The task: find which of 13 cobalt-doped crystals reaches a change in volume per atom of 2.54 %, within 0.07 %, calculating one candidate at a time with HSE06 in the unnamed plane-wave code.

The distance to the site's neighbours of the candidates, taken from earlier calculations, is listed below.

```
candidate  crystal structure                      defect  mean distance to neighbours (Å)
Ga5Ni                 I4/mcm  Co-doped, cell of 24 atoms                            2.537
Ti                       hcp  Co-doped, cell of 36 atoms                            2.834
AlAgO2              P6_3/mmc  Co-doped, cell of 32 atoms                            1.924
MgTe                wurtzite  Co-doped, cell of 48 atoms                            2.674
Mn2Al                 I4/mmm  Co-doped, cell of 27 atoms                            2.419
MnRu2Sb              Heusler  Co-doped, cell of 32 atoms                            2.668
C                    diamond  Co-doped, cell of 54 atoms                            1.734
In3Pd2                 P-3m1  Co-doped, cell of 30 atoms                            2.826
VIr3              Cu3Au type  Co-doped, cell of 32 atoms                            2.640
In2Pt           antifluorite  Co-doped, cell of 24 atoms                            2.662
Al4Ni3Rh              P4/mmm  Co-doped, cell of 32 atoms                            2.462
Ge                  P6_3/mmc  Co-doped, cell of 48 atoms                            2.289
CuAu                  P4/mmm  Co-doped, cell of 32 atoms                            2.770
```

Among cobalt-doped crystals, a larger distance to the site's neighbours mostly goes with lower values of change in volume per atom, according to earlier results. The search uses this.

1. Calculated first, Co-doped VIr3 gives -0.82 %.
2. The value is too low, so Co-doped C is tried next for its smaller distance to the site's neighbours of 1.734 Å. It gives 2.55 %.

This is the crystal that was looked for, and the search ends.